On the strain along [11-20] under uniaxial stress at which SnPbI6 (R3) attains a set volume per atom

Sought: the strain along [11-20] under uniaxial stress at which the volume per atom of SnPbI6 (R3) reaches 42.180 Å³, within 0.020 Å³. This is answered by calculations with r2SCAN+D3(BJ) in VASP 6.6.1. Calculations are possible at -2.4, -1.6, -0.8 and 0 % and at no other setting.

The first run is made at −1.6 %. Result: 42.035 Å³. The value so far is too low. Since stretching a crystal usually gives it more volume, 0 % was run next. It gave 42.305 Å³. A straight line through the two latest results meets the target at about −0.74 %. The setting −0.8 % is taken as nearest and gives 42.168 Å³. This is close enough to the target. The search was completed in three runs.

A summary of every run is given below, in the order of execution.

| strain (%) | volume per atom (Å³) |
|---|---|
| −1.6 | 42.035 |
| 0 | 42.305 |
| −0.8 | 42.168 |